Adjusting biaxial strain in the (0001) plane in BN (P6_3/mmc) until the band gap matches the target

Goal: a band gap of 4.052 eV for BN (P6_3/mmc), within 0.009 eV, by tuning the biaxial strain in the (0001) plane. Calculations: r2SCAN+rVV10 in VASP. Runs are possible at -0.75, 0, +0.75 and +1.5 % and at no other setting.

I started at -0.75 % and got 4.175 eV. My starting point was already at the end of the range, and the result there was too high. That leaves only one direction to go, so the next run was +0.75 %, which gave 4.046 eV.

This is within tolerance, so the search ends after two runs. Between the runs, an interpolation puts exactly 4.052 eV at about +0.680 %.